# Formation energy across crystals that contain lead: locating a wanted value

Our target is a formation energy of -1.83 eV/atom, with a tolerance of 0.08 eV/atom, somewhere among 13 crystals that contain lead. We calculate the candidates one by one with PBEsol in VASP.

To guide the choice, here is the mean atomic mass of every candidate, known before the search.

| candidate | structure | mean atomic mass (u) |
|---|---|---|
| ZrTiPb2O6 | I4mm | 65 |
| Hg3PbSe4 | P-43m | 141 |
| MgPb3S4 | Pm-3m | 97 |
| Pb3SeS2 | Immm | 127 |
| Ti2NbPbO6 | P4/mmm | 49 |
| HgPb3Te4 | Pm-3m | 167 |
| Ba3Sn4PbO12 | Pmm2 | 64 |
| Cd3PbSe4 | R3m | 108 |
| VHgPb3P4 | P-43m | 111 |
| FePbO2 | P4/mmm | 74 |
| Mg2Pb3As3 | P4mm | 112 |
| Nb2SnPb3O9 | P4/mmm | 71 |
| Rb2SnPbIBr5 | Pmmm | 102 |

For crystals that contain lead, earlier results suggest that the formation energy is mostly higher when the mean atomic mass is higher. The choice of candidates follows this trend.

Our first calculation, for Hg3PbSe4, gives a formation energy of -0.19 eV/atom. The target lies below this result, so the search continues with FePbO2, which has a lower mean atomic mass of 74 u. It yields -1.00 eV/atom. That is too high, so the next candidate has a lower mean atomic mass: Ti2NbPbO6, with 49 u. It gives -2.09 eV/atom. A straight line through the last two results puts the target at a mean atomic mass of about 55 u. Of the candidates left, Ba3Sn4PbO12 comes nearest (64 u), and it gives -2.10 eV/atom. The result for Ba3Sn4PbO12 moved away from the target, against the rule of thumb, so the mean atomic mass is not all that counts. The search goes on. Since the value is too low, we pick Nb2SnPb3O9, whose mean atomic mass is higher at 71 u. The calculation gives -1.88 eV/atom. This crystal therefore meets the target of -1.83 eV/atom, and the search is complete after five runs.